Finding the pressure at which the volume per atom of GaAg2 (P-62m) is 15.5 Å³, within 0.1 Å³, took several PBEsol calculations in VASP 6.6.1, which I describe below. I should add that I can only run the calculations at 0, 1.5, 3 and 6 GPa and at nothing in between.

The first setting was 0 GPa, with a result of 16.3 Å³. Since the value was too high and pressure lowers the volume per atom, the sensible next step was 3 GPa. It gave 15.8 Å³. A linear estimate from the last two runs gives roughly 4.8 GPa, and since 6 GPa is the nearest available setting, I ran that and obtained 15.5 Å³. Since this lies within the tolerance, the search was complete after three runs.